### Ba3SrTe4 (Pm-3m): finding the strain along [110] under uniaxial stress that gives a target uniaxial stress

To find the strain along [110] under uniaxial stress at which Ba3SrTe4 (Pm-3m) has a uniaxial stress of 0.69 GPa, within 0.07 GPa, a series of PBEsol calculations was run in the unnamed plane-wave code. Only the settings -2, -1, +1 and +2 % were available for the runs.

The search begins at -2 %, with a result of -0.74 GPa. At this point the result is too low. It is known that more stretching needs more tensile stress. This points the search toward +1 %, where the value is 0.37 GPa. According to a straight line through the previous two runs, the target lies at about +1.9 %. At +2 %, the setting closest to this, the calculation gives 0.73 GPa. The result lies within the tolerance, and the search is complete after three runs.